# Which pressure gives Hf4CN3 (I4/mmm) the lattice parameter c we want?

Calculations with MACE-MPA-0, run in MACE 0.3.16, are used here to find the pressure that brings the lattice parameter c of Hf4CN3 (I4/mmm) to 8.960 Å within 0.008 Å. Not every setting is open to calculation. Runs can be carried out at 0, 4, 8, 12 and 16 GPa only.

To begin with, a calculation at 0 GPa yields 9.107 Å. It is well established that pressure usually shortens the lattice parameters. Given that the current value is too high, 8 GPa is the natural next choice, and it yields 9.025 Å.

A straight line through the last two runs reaches the target at about 14.3 GPa. The nearest available setting is 16 GPa, which gives 8.955 Å. At 16 GPa, with 8.955 Å, the target of 8.960 Å is reached within the tolerance.